This search uses PBEsol in VASP to find out at which share of Pd replaced by Pt the volume per atom of PdTe2 (CdI2 type) comes to 24.03 Å³, within 0.02 Å³. For this, the options are 0, 33.3, 66.7 and 100 %, with nothing outside that list.

The first run, at 66.7 %, gives 24.15 Å³. Since the result is above the target and one run cannot show the way, the next run is at 0 %. It comes out at 23.91 Å³. A straight line through the last two runs reaches the target at about 33 %. The nearest available setting is 33.3 %, which gives 24.04 Å³. Close enough to 24.03 Å³, so no further runs are needed.